## Finding the biaxial strain in the (0001) plane at which ZrSiC2 (P6_3mc) reaches a given band gap

Our task is to locate the biaxial strain in the (0001) plane that brings the band gap of ZrSiC2 (P6_3mc) to 1.11 eV, within 0.01 eV, by means of G0W0@PBE calculations in VASP. The geometries were not optimized anew: they had been relaxed beforehand with PBEsol. The search is restricted to the settings at which runs can be performed, namely -3, -2, -1 and 0 %.

The first run, at -2 %, gives 1.02 eV. Because the value is too low and its dependence on the setting is not yet known, a second run follows at -3 %. It gives 0.99 eV.

The value has moved the wrong way, so the next setting, -1 %, lies on the other side. It gives 1.07 eV. A straight line through the last two runs reaches the target at about 0.0 %. The nearest available setting is 0 %, which gives 1.11 eV. This value is close enough to 1.11 eV, and the search is complete after four runs.